We search 13 crystals that contain vanadium for a formation energy of -1.845 eV/atom, allowing a tolerance of 0.060 eV/atom. Each candidate is treated individually with VASP at the SCAN level.

The following table gives the mean nearest-neighbour distance of the candidates, taken from previous calculations.

| candidate | mean nearest-neighbour distance (Å) |
|---|---|
| TaVN2 (Pmm2) | 2.13 |
| TiV3N4 (Pm-3m) | 2.06 |
| Ta2Nb3VN6 (P3) | 2.06 |
| TaVC2 (P4/mmm) | 2.15 |
| TiVSi2 (Pmmm) | 2.53 |
| VPt3 (Cu3Au type) | 2.73 |
| HfVSi2 (Pmmm) | 2.60 |
| VWSi2 (Pmmm) | 2.50 |
| VB2 (P6/mmm) | 1.91 |
| TiVMoN3 (P3m1) | 2.08 |
| ScV2IN2 (P-6m2) | 2.15 |
| VAgO3 (R-3) | 1.87 |
| Ti3VN4 (Pm-3m) | 2.11 |

The choice of the next candidate is informed by earlier results for crystals that contain vanadium, in which the formation energy tends to be higher where the mean nearest-neighbour distance is larger.

We begin with TiVMoN3, for which the formation energy comes out as -1.126 eV/atom.

The result being too high, the search proceeds to VAgO3, whose mean nearest-neighbour distance of 1.87 Å is smaller. It returns -1.854 eV/atom.

With this result, the desired crystal has been found after two runs in total.